This search covered 14 crystals that contain germanium and sought a minimum direct gap of 0.44 eV, within 0.07 eV. Each candidate was calculated individually with PBEsol using GPAW 26.7.0. Structural relaxation had been performed beforehand with rev-vdW-DF2.

For all candidates, the mean atomic mass was available beforehand and is listed below.

| candidate | structure | mean atomic mass (u) |
|---|---|---|
| MgGeSn2O4 | Cm | 50 |
| GeBiSb3Te7 | P3m1 | 128 |
| Y2Ge2Te5 | P-3m1 | 107 |
| Lu2Ge2O5 | P-3m1 | 64 |
| MgGeO2 | P4/nmm | 32 |
| ScGeSb3Te7 | P3m1 | 115 |
| Ge8Se7S | Pm | 73 |
| AlGe2SbSe5 | P3m1 | 77 |
| Ge4TeSe2S | Pm | 76 |
| GeS | R3m | 52 |
| Ge2SbS2I3 | Cmcm | 89 |
| Sc3GeSbSe7 | P3m1 | 74 |
| Ge2BiSb3Te8 | Pm | 124 |
| Ge4Se3S | Pmm2 | 70 |

For crystals that contain germanium, earlier results indicated that the minimum direct gap was mostly smaller when the mean atomic mass was higher. The choice of candidates followed this trend.

First, 1.98 eV was obtained for MgGeSn2O4.

As the result was too high, Ge2BiSb3Te8 followed, with a higher mean atomic mass of 124 u. It gave 0.30 eV.

The last two results, joined by a straight line, pointed to a mean atomic mass of about 118 u. Among those left, ScGeSb3Te7 was closest at 115 u, and it gave 0.43 eV.

This crystal was accordingly the one sought, and no further candidates were examined after three runs.